Which of 9 crystals of space group I-42m has an effective hole mass of 1.05 mₑ, within 0.05 mₑ? The effective hole mass is calculated with PBEsol in VASP, one candidate at a time.

The table below lists the minimum direct gap for each candidate, as obtained in earlier calculations.

| candidate | minimum direct gap (eV) |
|---|---|
| Ca2GaAgTe4 | 1.30 |
| Al4AsP3 | 1.40 |
| NaLaHf2O6 | 4.07 |
| Zr2HfSiO8 | 4.42 |
| ZnCu2GeS4 | 0.44 |
| In4AsP3 | 0.32 |
| GaAg2BiS4 | 0.94 |
| Ga4AsP3 | 1.39 |
| LaYGa2O6 | 3.63 |

In earlier results for crystals of space group I-42m, the effective hole mass is mostly larger where the minimum direct gap is larger. This was taken as a guide for the search among crystals of space group I-42m.

Ca2GaAgTe4 is calculated first: 1.54 mₑ. Since the result is too high, ZnCu2GeS4 follows, its minimum direct gap being smaller at 0.44 eV. It gives 0.27 mₑ. Linear estimate: minimum direct gap about 0.97 eV. The closest remaining candidate is GaAg2BiS4, at 0.94 eV. Result: 0.63 mₑ. End of search, target 1.05 mₑ. The minimum direct gap of the wanted crystal is placed between 0.94 eV and 1.30 eV by the results so far and by the guiding rule. None of the remaining candidates has a minimum direct gap in this interval. Of the crystals computed, GaAg2BiS4 came closest, with 0.63 mₑ.